Screening films that contain aluminium by ionisation energy

Out of 9 films that contain aluminium, we look for one with an ionisation energy of 5.304 eV, within 0.030 eV, and compute the ionisation energy one candidate at a time with PBE+D3 in CP2K. Before these calculations, we relax the crystal structures with a different method, PBEsol. The table below collects the band gap of each candidate, as earlier calculations give it.

| candidate | crystal structure | film | band gap (eV) |
|---|---|---|---|
| Al2Ga3P5(11-20) | R3m | 7.7 Å | 1.3 |
| Al5As2P3(100) | Imm2 | 7.9 Å | 1.3 |
| AlInAsP(11-20) | P3m1 | 6.1 Å | 0.8 |
| AlInCdO4(11-20) | R3m | 8.3 Å | 1.3 |
| AlGaAsN(11-20) | R3m | 5.4 Å | 0.3 |
| AlN(10-10) | wurtzite | 13.5 Å | 2.7 |
| Al2AsP(11-20) | R3m | 7.9 Å | 1.3 |
| Al2SbAs(11-20) | P3m1 | 6.3 Å | 0.5 |
| AlInO3(11-20) | R3c | 7.7 Å | 1.8 |

For films that contain aluminium, earlier results tell us something useful: when the band gap is larger, the ionisation energy is mostly higher too. So we let the band gap steer the search.

Our first calculation, for Al2SbAs(11-20), gives an ionisation energy of 5.116 eV. The result is below the target, so we go for a larger band gap. With Al2Ga3P5(11-20), at 1.3 eV, we get 5.663 eV. We take a linear estimate through the last two results: a band gap of about 0.8 eV. The best match left is AlInAsP(11-20), at 0.8 eV, which gives 5.427 eV. We stop the search at this point. Every result so far, read together with the search rule, points to a band gap from 0.5 eV to 0.8 eV. None of the remaining candidates sits in that interval. Of everything we computed, AlInAsP(11-20) comes closest with 5.427 eV.